# Target formation energy for TiSi3O8 (Immm): search over share of Si replaced by Hf

The share of Si replaced by Hf is sought at which TiSi3O8 (Immm) has a formation energy of -3.11 eV/atom, to within 0.05 eV/atom. The formation energy is calculated with PBEsol using Quantum ESPRESSO. Runs can be performed at 0, 33.3, 66.7 and 100 %, and at no other setting.

Run 1 is made at 100 % and gives -3.47 eV/atom. The first run used the extreme setting at one end of the available range, and its value was already too low. Only settings on one side of it could therefore raise the value, and the next run used 33.3 %, which gave -2.96 eV/atom. From a straight line through the two latest runs, the target lies at about 53 %. The nearest setting available is 66.7 %. It gives -3.20 eV/atom. Neither 33.3 % nor 66.7 % gives a result within the tolerance of the target value, although the target of -3.11 eV/atom lies between their results and no setting lies between them. The best available result is -3.20 eV/atom, at 66.7 %. By linear interpolation, the target would be reached near 54 %.

The table below lists all runs described above, in the order in which they were made.

| share replaced (%) | formation energy (eV/atom) |
|---|---|
| 100 | -3.47 |
| 33.3 | -2.96 |
| 66.7 | -3.20 |